### Finding the strain along [0001] under uniaxial stress that gives Nb3AlPtMo3 (R3) the wanted mean nearest-neighbour distance

This memo records a search for the strain along [0001] under uniaxial stress at which Nb3AlPtMo3 (R3) reaches a mean nearest-neighbour distance of 2.551 Å, give or take 0.001 Å. All runs use PET-OMAD-S in UPET. Only the following settings can be run: -2, -1, 0, +1 and +2 %.

At -2 % the result is 2.548 Å. The value so far is too low. Since stretching a crystal usually moves its atoms apart, I moved to 0 %, which gave 2.554 Å. The straight line through the last two results meets the target at about -1.0 %. At -1 %, the closest setting, the result is 2.551 Å. That meets the target within tolerance. I ended the search after three runs.